The aim was to find the strain along [001] under uniaxial stress at which the minimum direct gap of YSc2GaN4 (C2/m) reached 0.23 eV, within 0.01 eV. This was determined by calculations with PBE in VASP 6.6.1. Before these calculations, the structures were relaxed with PBEsol. The calculations were restricted to -3.6, -2.4, -1.2 and 0 %, and no other settings were available.

The search began at -2.4 %, where the result was 0.32 eV.

Being too high, the result called for a second run, since one run alone did not indicate the direction. At -1.2 %, the value was 0.41 eV.

The last two results, joined by a straight line, pointed to roughly -3.6 %. Since -3.6 % was the nearest available setting, the run was made there, giving 0.23 eV.

The value was within the tolerance, so the search concluded after three runs.